The question to be answered is which of 11 crystals that contain aluminium has a maximum zone-centre phonon frequency without LO shift of 369.0 cm⁻¹, within 10.0 cm⁻¹. The maximum zone-centre phonon frequency without LO shift is calculated for one candidate at a time with LDA in CP2K 2026.2. Earlier calculations provide the volume per atom for every candidate, as given in the following table.

<table>
<tr><th>candidate</th><th>structure</th><th>volume per atom (Å³)</th></tr>
<tr><td>AlGaIn2O6</td><td>P-6m2</td><td>11.050</td></tr>
<tr><td>Ga3AlAs4</td><td>P-43m</td><td>22.234</td></tr>
<tr><td>AlGaInP3</td><td>P3m1</td><td>21.478</td></tr>
<tr><td>ScAl3</td><td>Cu3Au type</td><td>16.252</td></tr>
<tr><td>AlIn2AsN2</td><td>P3m1</td><td>16.682</td></tr>
<tr><td>AlSbPN</td><td>P3m1</td><td>18.274</td></tr>
<tr><td>Al2Ga2SbP3</td><td>Pm</td><td>21.672</td></tr>
<tr><td>AlGaInP3</td><td>Imm2</td><td>21.433</td></tr>
<tr><td>Al2GaNi2</td><td>P3m1</td><td>12.953</td></tr>
<tr><td>Sc2AlInN4</td><td>P2/m</td><td>10.629</td></tr>
<tr><td>Al2GaInSb4</td><td>Pmm2</td><td>29.450</td></tr>
</table>

Earlier results for crystals that contain aluminium show a tendency for a larger volume per atom to go with a lower maximum zone-centre phonon frequency without LO shift, and this tendency guides the search.

The search is begun with Al2Ga2SbP3, for which 440.7 cm⁻¹ is obtained.

A value above the target calls for a crystal with a larger volume per atom. The choice falls on Ga3AlAs4 (22.234 Å³), which yields 362.4 cm⁻¹.

This result is within the tolerance of the target, so the search among the crystals is complete.